Using Quantum ESPRESSO with PBEsol, a series of runs is made to locate the share of As replaced by P at which the maximum zone-centre vibration frequency of AlAs (zinc blende) matches 394.95 cm⁻¹ to within 3.00 cm⁻¹. Calculations can be run only at the following settings: 0, 25, 50, 75 and 100 %.

At 75 %, the starting point, the result is 423.94 cm⁻¹.

That is too high, but which way to go is not yet known from one run. A trial at 50 % gives 413.59 cm⁻¹.

A straight line through the last two runs reaches the target at about 5 %. The nearest available setting is 0 %, which gives 383.30 cm⁻¹.

Fitting a straight line to the last two results puts the target at roughly 19 %. The closest setting that can be used is 25 %, and it gives 395.76 cm⁻¹.

The target is reached to within tolerance, and the search ends.